## Adjusting the biaxial strain in the (001) plane to obtain a chosen density for CuAgAu2Sn2 (Cmcm)

This study searches for the biaxial strain in the (001) plane that brings the density of CuAgAu2Sn2 (Cmcm) to 11.247 g/cm³, to within 0.020 g/cm³, using PET-OMat-S calculations in UPET. Only the settings -1.2, 0, +1.2 and +2.4 % were available for the runs.

The first run, at +2.4 %, gives 10.905 g/cm³. At this point the result is too low. It is known that stretching a crystal usually lowers its density. This points the search toward 0 %, where the value is 11.164 g/cm³. A linear estimate from the last two results places the target near -0.8 %, so the next run is at -1.2 %, the closest available setting. It yields 11.258 g/cm³. Since this falls within the tolerance, the search is finished.